# Adjustment of strain along [111] under uniaxial stress to meet a minimum direct gap specification for AlAs (zinc blende)

The task is to locate the strain along [111] under uniaxial stress at which AlAs (zinc blende) reaches a minimum direct gap of 1.81 eV, with a tolerance of 0.01 eV. Calculations were done with PBEsol in GPAW. Runs are available only at -3, -2, -1 and 0 %.

First, at 0 %: 1.88 eV. Run one was made at the end of the range and returned too high a value. That leaves settings on one side only. -2 % comes next and gives 1.81 eV. This lies within tolerance of the target of 1.81 eV, and the search ends after two runs.